A target uniaxial stress of 0.7 GPa for Fe6NiPt (P4/mmm), within 0.1 GPa, is approached by varying the strain along [110] under uniaxial stress, with each run computed using PBEsol in VASP. The accessible settings were limited to -1.5, -0.75, +0.75 and +1.5 %, and no intermediate values were considered.

The first run, at −0.75 %, gives −0.5 GPa. The value obtained so far was too low. Since more stretching needs more tensile stress, the search was moved to +0.75 %, where 0.4 GPa was obtained. The target is estimated at roughly +1.25 % by a straight line through the last two points. The calculation is performed at the nearest available setting, +1.5 %, giving 0.7 GPa. With this value, the target of 0.7 GPa is reached within the tolerance after three runs, and the search was stopped.